Search for a target Young's modulus among crystals that contain tungsten

Among 11 crystals that contain tungsten, a crystal with a Young's modulus of 225.7 GPa, within 20.0 GPa, is sought. Candidates are calculated one after another with r2SCAN, using the unnamed code. Earlier calculations provide the volume per atom for every candidate. These values are given in the following table.

```
candidate  structure  volume per atom (Å³)
NbWMo2          P2/m                16.206
SrWO4       I4_1/amd                16.903
TiW2       CdI2 type                15.927
Hf2WCN2         P3m1                11.414
WMoSi2Ge2       P4mm                14.205
Ta2VWC2         P3m1                12.727
TaW2N3         P-62m                10.370
HfWC            P3m1                13.997
WMoPb2O8         I-4                15.010
WN           WC type                10.184
WMoC          Pmn2_1                12.411
```

The choice of the next candidate is guided by earlier results for crystals that contain tungsten, in which a larger volume per atom is mostly accompanied by a lower Young's modulus.

The first candidate is HfWC, with a calculated Young's modulus of 330.7 GPa.

To bring the result down, a candidate with a larger volume per atom is needed. The next calculation is for TiW2, with a volume per atom of 15.927 Å³, and gives 234.4 GPa.

The result matches the target of 225.7 GPa within the tolerance, so this crystal is the one sought, found after two runs.